At which biaxial strain in the (0001) plane does the strain normal to the plane of Zn2GeSnO6 (R3) reach 0.55 %, within 0.10 %? We answer this with calculations using rigid-ion Morse in LAMMPS 22 Jul 2025. Only the following settings can be used in a run: -1.6, -0.8, +0.8 and +1.6 %.

The first run, at +1.6 %, gives −1.15 %. The next run uses −0.8 % and gives 0.60 %. This choice follows from two facts: the value so far is too low, and a crystal that is stretched in a plane usually gets thinner across it. No further runs are needed, because this value is within the tolerance. In total, the search took two runs.